This search looks for the biaxial strain in the (001) plane giving KNaNiF4 (I4mm) a volume per atom of 14.300 Å³, with a tolerance of 0.010 Å³. Each run is a PBE calculation in VASP 6.6.1. The set-up allows -1.5, -1, -0.5 and 0 % only, so any answer has to come from one of these.

Starting at 0 %, the result is 14.492 Å³. Because stretching a crystal usually gives it more volume, and the current value is too high, −0.5 % is the setting to try next. It gives 14.396 Å³. Drawing a straight line through the last two points puts the target near −1.00 %. We run the nearest available setting, −1 %, and get 14.302 Å³. Inside the tolerance, so no further runs are needed. Three runs in all.

All runs so far, in the order they were made:

\begin{tabular}{lr}
\hline
strain (\%) & volume per atom (Å³) \\
\hline
0 & 14.492 \\
-0.5 & 14.396 \\
-1 & 14.302 \\
\hline
\end{tabular}